# Searching among crystals that contain germanium for a crystal with a target band gap

The band gap is to be calculated with PW91 in GPAW 26.7.0, one crystal at a time, until one of 15 crystals that contain germanium is found with a value of 3.1 eV, within 0.1 eV. Structural relaxation was not part of these runs. It had been done before, with PBEsol. For every candidate, the mean atomic mass is known in advance:

```json
[
  {"candidate": "TiGeO4", "structure": "Pmmm", "mean atomic mass (u)": 30.7},
  {"candidate": "Al2Ga2GeO8", "structure": "C2/m", "mean atomic mass (u)": 30.3},
  {"candidate": "Ni2Pt2Si3Ge", "structure": "Pm", "mean atomic mass (u)": 83.1},
  {"candidate": "Hf3Co3SiGe2", "structure": "P-62m", "mean atomic mass (u)": 98.4},
  {"candidate": "CrFeRh4Ge2", "structure": "R-3m", "mean atomic mass (u)": 83.1},
  {"candidate": "NiPdIr2Si2Ge2", "structure": "Pm", "mean atomic mass (u)": 93.9},
  {"candidate": "Si2GeSnO8", "structure": "C2", "mean atomic mass (u)": 31.3},
  {"candidate": "Hf2SiGeS2", "structure": "P-4m2", "mean atomic mass (u)": 87.0},
  {"candidate": "HfTi2GeO8", "structure": "Pmm2", "mean atomic mass (u)": 39.6},
  {"candidate": "NiPtSiGe", "structure": "Pm", "mean atomic mass (u)": 88.6},
  {"candidate": "Ge9Pb", "structure": "C2", "mean atomic mass (u)": 86.1},
  {"candidate": "Si5GeN8", "structure": "I-4", "mean atomic mass (u)": 23.2},
  {"candidate": "Sc2GeTe3Se", "structure": "Imm2", "mean atomic mass (u)": 89.2},
  {"candidate": "Si5Ge", "structure": "C2/m", "mean atomic mass (u)": 35.5},
  {"candidate": "GeSn3O8", "structure": "Immm", "mean atomic mass (u)": 46.4}
]
```

The choice of candidates is guided by a trend seen in earlier results for crystals that contain germanium: where the mean atomic mass is higher, the band gap is mostly smaller. Candidate 1 is Si5Ge, giving 0.6 eV. The value is too low. We move to a lower mean atomic mass and take Si5GeN8 (23.2 u), which gives 3.7 eV. A linear estimate from the last two results places the target near a mean atomic mass of 25.6 u. The closest remaining candidate is Al2Ga2GeO8, with 30.3 u, which yields 3.1 eV. With this the search is complete. This crystal meets the target of 3.1 eV within the tolerance.